The goal here is to find, among 15 crystals of space group Cmcm, a crystal with a Young's modulus of 85.95 GPa, within 4.00 GPa. Each candidate is calculated separately with PET-OMat-S in UPET. Earlier calculations give the mean nearest-neighbour distance for every candidate, as shown in the following table.

```
candidate  mean nearest-neighbour distance (Å)
Ti3CN2                                  2.1240
Li2Al                                   2.6987
NiMoO4                                  1.8171
Na2NiAs2                                2.6527
Li2NiAs2                                2.5273
Ge                                      2.4830
K2NiAs2                                 2.7690
MgCdCuO3                                2.0276
ThIr                                    2.9020
AlSb                                    2.7893
Zr3VN                                   2.3820
Li2CuP                                  2.4080
Ge3Pb                                   2.5595
Hf2Ag                                   3.0041
TaFeO4                                  1.8801
```

Among crystals of space group Cmcm, earlier results suggest that the Young's modulus is mostly lower when the mean nearest-neighbour distance is larger. The search makes use of this trend. We begin with NiMoO4. Its Young's modulus comes out as 100.52 GPa. The value lies above the target. We therefore choose a crystal with a larger mean nearest-neighbour distance, namely TaFeO4 (1.8801 Å), which gives 112.18 GPa. With TaFeO4, the value moved away from the target. The rule of thumb does not hold here, which means the mean nearest-neighbour distance is not all that counts. We continue. Since the result is above the target, we look for a larger mean nearest-neighbour distance. MgCdCuO3, at 2.0276 Å, gives 94.75 GPa. From a linear estimate, a mean nearest-neighbour distance of about 2.1021 Å should hit the target. Of the remaining crystals, Ti3CN2 is closest at 2.1240 Å, and its result is 437.29 GPa. The result for Ti3CN2 moved away from the target, against the rule of thumb. So the mean nearest-neighbour distance is not all that counts. The search goes on. Since the result is above the target, we look for a larger mean nearest-neighbour distance. ThIr, at 2.9020 Å, gives 86.21 GPa. That is close enough to 85.95 GPa, and the search among the crystals is complete.